**Identifying which of the crystals of space group R3m meets a set volume per atom**

Among 13 crystals of space group R3m, a crystal with a volume per atom of 22.35 Å³, within 0.70 Å³, was sought. Candidates were calculated one after another using PBEsol in VASP 6.6.1. For each candidate, the mean atomic mass was known beforehand:

| candidate | mean atomic mass (u) |
|---|---|
| CsGeCl3 | 62 |
| Ga2In3Sb3As2 | 100 |
| Zn2Sn2C3 | 58 |
| Zr2HfTiS8 | 55 |
| Si3Ge11 | 63 |
| HfPbO3 | 87 |
| Hf2Mo2N3 | 84 |
| CaZrNi2Sb2 | 82 |
| Y2Sc2BN5 | 35 |
| GaB3SbP3 | 40 |
| Al4GaSb3P2 | 60 |
| Pb5Se4S | 138 |
| In7Sb3P4 | 92 |

The choice was guided by earlier results for crystals of space group R3m: in most of them, a higher mean atomic mass came with a larger volume per atom.

1. GaB3SbP3 was calculated first and gave 15.02 Å³.
2. To bring the value up toward the target, Si3Ge11 was taken next for its higher mean atomic mass of 63 u. The result was 22.10 Å³.

With a result within the tolerance around the target of 22.35 Å³, this crystal was taken as the match after two runs.